Which of 15 crystals that contain nickel has a heat capacity at 300 K of 23.57 J/(K·mol of atoms), within 0.08 J/(K·mol of atoms)? The heat capacity at 300 K is calculated with PET-OMAD-S in UPET 0.3.1, one candidate at a time.

Values of the volume per atom, taken from earlier calculations, are listed for all candidates.

| candidate | structure | volume per atom (Å³) |
|---|---|---|
| NiSe2 | Pa-3 | 16.51 |
| CaNi2Si2 | I4/mmm | 14.89 |
| Al3NiRu2 | P-3m1 | 12.62 |
| ZrNiSi | Pnma | 14.59 |
| Al3NiIrRu | P4mm | 12.77 |
| Al4Ni3Pt | Im-3m | 12.52 |
| HfNiGe | half-Heusler | 16.20 |
| Ti2NiPtGe2 | P-4m2 | 15.98 |
| Ni8WMo | P4/m | 11.27 |
| TaNbNi2 | P4/mmm | 13.85 |
| Ni3PtSi8 | Pm-3m | 13.81 |
| ScNi2Si2 | I4/mmm | 13.55 |
| Hf4Ni4GeSn3 | P-43m | 17.84 |
| Al3CoNiRu | P4mm | 12.11 |
| Hf2Ni2GeSn | P-4m2 | 17.31 |

For crystals that contain nickel, earlier results link a larger volume per atom to a higher heat capacity at 300 K in most cases. The choice follows this rule.

Hf2Ni2GeSn is calculated first and gives 23.78 J/(K·mol of atoms).

The value lies above the target, so NiSe2 is chosen for its smaller volume per atom, 16.51 Å³. It yields 24.32 J/(K·mol of atoms).

The result for NiSe2 moved away from the target, against the rule of thumb, so volume per atom is not all that counts. Since the result is too high, the next candidate has a smaller volume per atom. For ZrNiSi (14.59 Å³), we obtain 22.48 J/(K·mol of atoms).

Following a linear estimate, the target should lie at a volume per atom of about 15.73 Å³. No remaining crystal is closer to this than Ti2NiPtGe2, at 15.98 Å³. Its result is 23.13 J/(K·mol of atoms).

Drawing a straight line through the two most recent results points to a volume per atom of roughly 16.92 Å³. Among the candidates left, HfNiGe lies closest, at 16.20 Å³, and its calculation returned 23.59 J/(K·mol of atoms).

This is within the tolerance, and the search stops at this crystal after five runs.